This search looked for a crystal among 11 films with (010) faces that contain sulfur whose ionisation energy was 4.698 eV to within 0.060 eV. Each candidate was calculated separately with PBE in VASP. Earlier calculations had already given mean nearest-neighbour distance for every candidate. These values are listed below.

| candidate | crystal structure | film | mean nearest-neighbour distance (Å) |
|---|---|---|---|
| Sb4Te3S3(010) | C2/m | 6.1 Å | 2.6082 |
| Pb5Se4S(010) | Immm | 12.4 Å | 2.8694 |
| K2TaAgS4(010) | Fddd | 13.5 Å | 2.5622 |
| InCuSeS(010) | Cc | 12.2 Å | 2.3731 |
| BeCd2Se2S(010) | Imm2 | 6.1 Å | 2.3646 |
| BaSnS2(010) | P2_1/c | 12.5 Å | 2.7250 |
| GaCuSeS(010) | Cc | 11.7 Å | 2.3104 |
| BiSI(010) | Pnma | 8.3 Å | 2.7067 |
| Mg3Zn3Se5S(010) | Cm | 18.5 Å | 2.4603 |
| Pb6SeS5(010) | C2/m | 12.8 Å | 2.7880 |
| ZnCdHg2S4(010) | Cm | 8.2 Å | 2.4182 |

Candidates were picked using a trend seen in earlier results for films with (010) faces that contain sulfur, where those with a larger mean nearest-neighbour distance mostly showed a lower ionisation energy. The first candidate was BaSnS2(010), with an ionisation energy of 3.918 eV. To bring the value up toward the target, Mg3Zn3Se5S(010) was taken next for its smaller mean nearest-neighbour distance of 2.4603 Å. The result was 5.970 eV. A straight line through the last two results gave about 2.6244 Å for the mean nearest-neighbour distance at the target. The candidate left closest to this was Sb4Te3S3(010), at 2.6082 Å, and it gave 4.699 eV. Its result lay close enough to the target of 4.698 eV, so this was the crystal that was looked for.